Using PET-MAD-S 1.6 in UPET 0.3.1, we look for the biaxial strain in the (0001) plane that brings the mean nearest-neighbour distance of MoSn3S8 (R-3m) to 2.495 Å, with a tolerance of 0.001 Å. The available settings are limited to -1.2, 0, +1.2 and +2.4 %.

The first calculation is done at +2.4 %. It comes out at 2.503 Å.

Our current value is too high, and stretching a crystal usually moves its atoms apart. The search therefore moves to 0 %, which gives 2.495 Å.

The result is close enough to the target, so we are done after two runs.